**How to screen crystals that contain fluorine for a target volume per atom**

In this example, the question is which of 10 crystals that contain fluorine has a volume per atom of 13.2 Å³, within 0.2 Å³. We calculate the volume per atom for one candidate at a time, using PBE+U in VASP. The following table shows the mean atomic mass of each candidate, known in advance.

\begin{tabular}{lrr}
\hline
candidate & structure & mean atomic mass (u) \\
\hline
KMnPtF5 & Imma & 48.01 \\
BaSrCoF6 & Aea2 & 44.21 \\
NaCrFeF6 & P1 & 27.20 \\
KZr2NiF11 & P-1 & 32.61 \\
Ca2MnF6 & Cmce & 27.68 \\
RbVCuF5 & Imma & 36.87 \\
Tl4FeF7 & F-43m & 83.86 \\
AlCoAgF6 & P321 & 34.20 \\
Ca2VCuF10 & P-1 & 27.47 \\
Mn3AsF12 & Im-3m & 29.23 \\
\hline
\end{tabular}

For crystals that contain fluorine, earlier results show a common pattern: when the mean atomic mass is higher, the volume per atom is mostly larger as well. Let's use that to pick candidates.

First on the list is KMnPtF5, which gives a volume per atom of 16.6 Å³. That is too high, so next is a crystal with a lower mean atomic mass: KZr2NiF11, at 32.61 u. It gives 15.1 Å³. The value lies above the target. A crystal with a lower mean atomic mass is therefore next: NaCrFeF6, whose mean atomic mass is 27.20 u. It gives 13.2 Å³. That value is close enough to the target of 13.2 Å³, and this crystal is the one the search was after. It took three runs.